Setting the density of CaCd2P2 (P-3m1) through the pressure

Calculations with PBE in Quantum ESPRESSO are used to find at which pressure the density of CaCd2P2 (P-3m1) comes to 5.02 g/cm³, within 0.02 g/cm³. Only the settings 0, 1.5, 3 and 6 GPa can be used.

At 0 GPa, the first run gives 4.77 g/cm³. The value so far is too low. Since pressure raises the density, the next setting is 3 GPa. It gives 5.01 g/cm³. This value is within the tolerance of the target. The search took two runs in total.